Matching a target minimum direct gap within crystals that contain cadmium

Among 12 crystals that contain cadmium, you look for a minimum direct gap of 0.47 eV, with a tolerance of 0.10 eV. The calculations run one by one in Quantum ESPRESSO 7.5 with LDA. All calculations use geometries relaxed beforehand with PBEsol.

The table gives the mean atomic mass, already known, for every candidate.

| candidate | structure | mean atomic mass (u) |
|---|---|---|
| ZnCdSeS | P3m1 | 72.2 |
| ZnCd3Te4 | P-43m | 114.1 |
| CdSe | wurtzite | 95.7 |
| TiCd2SnO6 | R3 | 48.7 |
| K2CdSiS4 | I-42m | 43.4 |
| Cd4SeS3 | Pm | 78.1 |
| CdF2 | P6_222 | 50.1 |
| MgZn2CdO4 | Amm2 | 41.4 |
| Zn5CdSe6 | P3m1 | 76.1 |
| Cd4Se3S | Pm | 89.8 |
| Cd2SeS | P-4m2 | 84.0 |
| RbKCd2F6 | P4/mmm | 46.3 |

The choice follows a trend from earlier results for crystals that contain cadmium. Where the mean atomic mass is higher, the minimum direct gap is mostly smaller.

For Zn5CdSe6, the first candidate, you obtain 0.69 eV. Since the value exceeds the target, Cd4SeS3 comes next, with a higher mean atomic mass of 78.1 u. It gives 0.67 eV. The value is too high. Next is Cd2SeS, whose mean atomic mass of 84.0 u is higher, and the result is 0.51 eV. That matches the target of 0.47 eV, and the search ends after three runs.